# Biaxial strain in the (010) plane as a handle on the minimum direct gap of Al4SbAs3 (Cm)

Task: find the biaxial strain in the (010) plane at which the minimum direct gap of Al4SbAs3 (Cm) reaches 1.06 eV, within 0.04 eV. Each trial is a PBEsol calculation in Quantum ESPRESSO. Runs can only be set up at the following settings: 0, +1.5, +3 and +4.5 %.

Starting at +1.5 %, the result is 0.82 eV. At this point the result is too low, but one run cannot show the direction. A second run at +4.5 % yields 0.29 eV. Next, a linear estimate from the last two runs gives about +0.1 %, so the run is made at 0 %. It gives 1.04 eV. The target of 1.06 eV is now met within the tolerance, and the search is complete.